I search 13 crystals of three elements for a minimum direct gap of 1.280 eV ± 0.060 eV, calculating one candidate after another with LDA in Quantum ESPRESSO. I used structures that had already been relaxed with r2SCAN.

For guidance, here is the mean atomic mass of each candidate, known beforehand.

| candidate | structure | mean atomic mass (u) |
|---|---|---|
| HfWO5 | Pm | 63 |
| NbAlO4 | C2/m | 31 |
| ScInN2 | R3m | 47 |
| La3SiI5 | P-1 | 120 |
| WSnO5 | Cc | 55 |
| ScGaN2 | R-3m | 36 |
| B3AsP2 | Cmc2_1 | 28 |
| LiInSe2 | P-4m2 | 70 |
| B3SbP2 | Cmc2_1 | 36 |
| AlSiP | R3m | 29 |
| ZnSnP2 | P-4m2 | 62 |
| TaSbO5 | I4mm | 55 |
| ScInN2 | I4_1/amd | 47 |

I rely on a trend from earlier results for crystals of three elements: those whose mean atomic mass is higher mostly have a minimum direct gap that is smaller.

First, La3SiI5: 0.358 eV. Since the value falls short, I move to a lower mean atomic mass and choose HfWO5 (63 u). The result is 0.715 eV. The result is below the target. Next is ScInN2 (R3m), whose mean atomic mass is lower at 47 u. It gives 1.284 eV. This crystal fits the requirement. Search complete.